## Matching a target mean nearest-neighbour distance within crystals of the NiAs type

The task is to find, among 8 crystals of the NiAs type, one with a mean nearest-neighbour distance of 2.60 Å ± 0.02 Å. The candidates are calculated one after another with PET-OMat-S in UPET.

For all candidates the mean atomic mass is known in advance:

| candidate | mean atomic mass (u) |
|---|---|
| CoAs | 66.93 |
| AlIr | 109.60 |
| AlP | 28.98 |
| ZnTe | 96.49 |
| RhPb | 155.06 |
| NiTe | 93.15 |
| FeN | 34.93 |
| GaPb | 138.46 |

Earlier results for crystals of the NiAs type show that those with a higher mean atomic mass mostly have a larger mean nearest-neighbour distance. This guides the choice of candidates. The calculation for ZnTe, the first candidate, gives a mean nearest-neighbour distance of 2.89 Å. The result is above the target. The next candidate should have a lower mean atomic mass, and FeN (mean atomic mass 34.93 u) gives 2.00 Å. Joining the last two results by a straight line gives a mean atomic mass of about 76.43 u for the target. Among those left, CoAs is closest, at 66.93 u, and it gives 2.42 Å. From a linear estimate, the target corresponds to a mean atomic mass of roughly 80.64 u. We therefore calculate NiTe, whose mean atomic mass of 93.15 u is nearest to this, and obtain 2.66 Å. Taken together, the results so far and the rule that guided the search place the wanted crystal at a mean atomic mass between 66.93 u and 93.15 u. None of the untried candidates falls in that range, so the search ends without a match. The closest result was that of NiTe, at 2.66 Å.